Searching crystals of space group R-3m for a given volume per atom

Candidates: 10 crystals of space group R-3m. Target volume per atom: 30.11 Å³, within 0.70 Å³. Method: rVV10 in the unnamed plane-wave code, one candidate at a time. For every candidate, the mean atomic mass is already known:

```
candidate    mean atomic mass (u)
TiSe2                          69
Ge3SnI8                       113
NiBr2                          73
Sc2GeTe4                       96
GeSn3I8                       120
GeSb2Te2Se2                   104
Nb2Si4C5                       33
Ga2GeTe2Se2                    89
PbI2                          154
Hf3TiTe8                      134
```

The choice is guided by earlier results for crystals of space group R-3m. There, a higher mean atomic mass usually means a larger volume per atom. The opening candidate, TiSe2, yields 23.15 Å³. That is too low. The next candidate has a higher mean atomic mass: Sc2GeTe4, at 96 u. It gives 30.11 Å³. This crystal meets the target of 30.11 Å³. The search stops.